Our task is to find the biaxial strain in the (11-20) plane at which NbInC2 (P6_3mc) has a volume per atom of 16.15 Å³, within 0.03 Å³. We shall do this by running PET-OMat-S calculations in UPET. Only the following settings are available for the runs: -1.2, 0, +1.2 and +2.4 %.

The first run, at 0 %, gives 15.72 Å³.

At the moment the value is too low. It helps to recall that stretching a crystal usually gives it more volume. Following this, we choose +2.4 %, and the result is 16.15 Å³. We have found it: +2.4 % gives 16.15 Å³, close enough to 16.15 Å³.